I want to find, among 12 crystals that contain selenium, one with a longitudinal speed of sound of 2.7 km/s, within 0.1 km/s. I compute the candidates one after another with PET-OMat-S in UPET.

From earlier calculations I already have the mean nearest-neighbour distance for every candidate:

```
candidate           mean nearest-neighbour distance (Å)
Ga4FeAgSe8 (C2)                                    2.43
Sc2Sn2Se5 (Cm)                                     2.73
Pb4Se3S5 (Cm)                                      2.75
K6NbSbSe8 (R3)                                     2.80
Cu3AsSe4 (P-43m)                                   2.42
ZnCd3Te3Se (R3m)                                   2.73
Al2CuAsSe2 (I-4m2)                                 2.44
SnPb4TeSe4 (R3m)                                   3.09
Mg3TeSeS (P3m1)                                    2.57
Zn3SeS2 (P3m1)                                     2.38
Cd2TeSe (R3m)                                      2.73
In4TeSeS4 (P1)                                     2.63
```

Earlier results for crystals that contain selenium show that those with a larger mean nearest-neighbour distance mostly have a lower longitudinal speed of sound. I use this to guide the choice of the next candidate. Run 1: In4TeSeS4, with a longitudinal speed of sound of 3.9 km/s. The value is above the target. I move to K6NbSbSe8, whose mean nearest-neighbour distance is larger (2.80 Å), and obtain 2.7 km/s. That matches the target of 2.7 km/s within the tolerance, and I stop after two runs.